The biaxial strain in the (0001) plane at which the minimum direct gap of CdCO3 (R-3c) reaches 3.84 eV, within 0.02 eV, is sought by calculations with MS2 in GPAW. The crystal structures had been relaxed beforehand with PBEsol. No settings other than 0, +1.5, +3 and +4.5 % were considered in the runs.

A first run at 0 % gives 3.98 eV. Since the value at the extreme setting was already too high, the search is limited to the settings on one side. +3 % is tried next and gives 3.80 eV. The target is enclosed by the runs at 0 % and +3 %. The setting +1.5 %, between them, is therefore tried, giving 3.91 eV. Neither +1.5 % nor +3 %, adjacent among the available settings, gives a result within the tolerance, although the target of 3.84 eV lies between them. The closest result, 3.80 eV, is obtained for +3 %. The target would be reached at about +2.5 % on a linear estimate.